## Which of the films with (100) faces has the electron affinity we need

Goal: find, among 13 films with (100) faces, a crystal whose electron affinity is 3.99 eV give or take 0.10 eV. Method: PBE, code: VASP, one crystal per run. The crystal structures were relaxed beforehand with r2SCAN, not with the method used for these values.

Earlier calculations give the band gap for each candidate, as listed below.

```
candidate        crystal structure             film  band gap (eV)
BaClF(100)                  P4/nmm           10.9 Å          4.859
Si2Ge3Sn(100)                I-4m2  4.1 Å, H-capped          1.400
Sc2GaN3(100)                Cmc2_1           16.1 Å          1.043
SnPb2Se3(100)                 Immm            8.5 Å          0.948
Sr2TaGaO6(100)                I4/m           11.1 Å          3.259
LaTaSiGeO8(100)              I-4m2            3.5 Å          1.964
MgHg2Te3(100)                I-4m2            6.9 Å          1.038
AlIn2As3(100)                I-4m2           10.5 Å          0.813
AlGa4As5(100)                 Imm2            8.1 Å          1.075
Si5Ge(100)                    Imm2  3.9 Å, H-capped          2.090
SiGe5(100)                   I-4m2  4.0 Å, H-capped          1.957
MgSb2O6(100)              P4_2/mnm            9.4 Å          1.856
PbSbS2Br(100)                 C2/m            6.8 Å          0.372
```

For films with (100) faces, earlier results show an electron affinity that is mostly smaller where the band gap is larger. We let this guide which candidate to try. For PbSbS2Br(100), the first candidate, the electron affinity is 4.76 eV. Too high. The next candidate is AlGa4As5(100), with a larger band gap of 1.075 eV, and it gives 3.94 eV. The result lies within the tolerance, so this crystal is the one we wanted.